This workflow looks for the strain along [0001] under uniaxial stress that brings the mean nearest-neighbour distance of NbMoCN (P3m1) to 2.186 Å, allowing a deviation of 0.001 Å, and answers the question with PET-MAD-S 1.6 calculations in UPET 0.3.1. Runs are possible only at the following settings: 0, +0.5, +1 and +1.5 %.

Starting at +1 %, the workflow obtains 2.183 Å. It is known that stretching a crystal usually moves its atoms apart. With the value so far too low, the workflow continues on the side this indicates and calculates +1.5 %, which yields 2.186 Å. The result is within the tolerance, so the workflow accepts it and stops the search.